### Tuning the mean nearest-neighbour distance of SnO2 (rutile) through the biaxial strain in the (001) plane

The aim of this part of the work was to locate the biaxial strain in the (001) plane for which the mean nearest-neighbour distance of SnO2 (rutile) equals 2.0603 Å within a tolerance of 0.0010 Å. The calculations were carried out with rigid-ion Morse in LAMMPS 22 Jul 2025. Since runs are possible only at 0, +0.5, +1 and +1.5 %, the answer is restricted to these values.

The search started from +1.5 %, which gives a value of 2.0678 Å. It is known that stretching a crystal usually moves its atoms apart. As the current result was too high, this pointed to +0.5 % as the next setting, and the run there gave 2.0498 Å.

A straight line through the last two results reaches the target at about +1.08 %. The nearest available setting is +1 %, which gives 2.0604 Å. This is close enough to the target of 2.0603 Å to fall within the tolerance, which ended the search.